## Screening of crystals of four elements for a target formation energy

The question addressed is which of 13 crystals of four elements has a formation energy of -0.81 eV/atom, within 0.09 eV/atom. The formation energy is calculated one candidate at a time with PBEsol in CP2K.

Each candidate is listed below with its mean atomic mass, which was known beforehand.

```
candidate          mean atomic mass (u)
Zr2SiGeS2 (P-4m2)                    58
LaIn2BiO6 (P-3m1)                    67
TlGe2BiN4 (I-4)                      77
W2MoTeO12 (Pmmm)                     49
Y2ScInN4 (P4mm)                      49
NiPtSiGe (Pmc2_1)                    89
MnCoMo2Ge2 (P3m1)                    75
BaAl2PbO6 (I-42m)                    49
Al3NiIrRu (P4mm)                     72
Ba2H3NO6 (P-62m)                     32
Li6WGeS8 (P-42m)                     35
SrCaGe2O6 (Pmma)                     37
Cd2Pb6Se5S3 (Pm)                    122
```

Among crystals of four elements, a higher mean atomic mass has mostly been found together with a higher formation energy in earlier results. The choice of the next candidate is guided by this.

A first calculation was made for W2MoTeO12, giving -1.75 eV/atom.

Since the result was too low, TlGe2BiN4 was chosen next for its higher mean atomic mass of 77 u. A value of 0.34 eV/atom was obtained.

From a straight line through the last two points, the target is expected at a mean atomic mass of about 62 u. The run was made for Zr2SiGeS2, whose mean atomic mass of 58 u is closest, giving -1.32 eV/atom.

The linear estimate based on the last two results is a mean atomic mass of about 64 u. Since LaIn2BiO6, with 67 u, comes nearest among the remaining candidates, it was chosen, and -1.88 eV/atom was found.

Contrary to the rule of thumb, LaIn2BiO6 gave a value further from the target, which shows that the mean atomic mass does not decide the matter alone. The search was then continued. To bring the result up, a candidate with a higher mean atomic mass is needed. The next calculation is for MnCoMo2Ge2, with a mean atomic mass of 75 u, and gives 0.04 eV/atom.

According to a straight line through the last two results, a mean atomic mass of about 71 u is needed. The nearest remaining candidate, Al3NiIrRu (72 u), gave -0.74 eV/atom.

The result matches the target, -0.81 eV/atom, and this crystal is accepted. The search is completed after six runs.